## What biaxial strain in the (001) plane gives ScVAs3I3 (Pm) the wanted density of states near the Fermi level

Question: at which biaxial strain in the (001) plane does the density of states near the Fermi level of ScVAs3I3 (Pm) reach 0.468 states/eV per atom, within 0.004 states/eV per atom? I answer it with PBE+D3(BJ) calculations in VASP. The settings available to me are -2.4, -1.2, 0, +1.2 and +2.4 %, and no others.

At -1.2 % the first run gives 0.447 states/eV per atom.
Too low. With a single run I cannot tell the direction, so I make a second run at +1.2 %, which gives 0.489 states/eV per atom.
The linear estimate from the last two runs is about 0.0 %. Nearest setting available: 0 %. Result: 0.465 states/eV per atom.
That is within the tolerance, so I stop here after three runs.